The density of AlFeCo2 (Heusler) as a function of strain along [111] under uniaxial stress

Problem: determine the strain along [111] under uniaxial stress that gives AlFeCo2 (Heusler) a density of 7.336 g/cm³ ± 0.006 g/cm³. Method: optB88-vdW, as run in VASP 6.6.1. Calculations are available only at the following settings: -1.5, -0.75, 0, +0.75 and +1.5 %.

The first run, at 0 %, gives 7.268 g/cm³.

The value so far is too low. Since stretching a crystal usually lowers its density, the next setting is -1.5 %, which gives 7.332 g/cm³.

This agrees with the target of 7.336 g/cm³ to within the tolerance, which ends the search after two runs.